## A wanted net spin moment per atom among crystals that contain nickel

We look for a net spin moment per atom of 0.894 μB, within 0.040 μB, among 8 crystals that contain nickel. Each candidate is calculated in turn with PBE in VASP 6.6.1. From previous calculations, the volumes per atom of the candidates are:

\begin{tabular}{lr}
\hline
candidate & volume per atom (Å³) \\
\hline
Co21Ni2B6 (Fm-3m) & 9.73 \\
Hf3Ni2Si3 (Cmcm) & 15.31 \\
Zr18Ni2SiGe3 (Pmmm) & 20.12 \\
AlFeNi6 (P4/mmm) & 11.22 \\
SrIn3Ni2Au (Pmmn) & 21.45 \\
Y2Ni5Cu5 (Pmmm) & 14.20 \\
ZnFeNiAg (Pmm2) & 13.70 \\
MnFe3CoNi3 (P-4m2) & 11.48 \\
\hline
\end{tabular}

Earlier results for crystals that contain nickel show that those with a larger volume per atom mostly have a smaller net spin moment per atom. This guides the choice of the next candidate.

The first candidate is AlFeNi6, with a net spin moment per atom of 0.679 μB. That is below the target, so the next candidate has a smaller volume per atom: Co21Ni2B6, at 9.73 Å³. It gives 0.911 μB. The result is within the tolerance. This is the crystal we were searching for.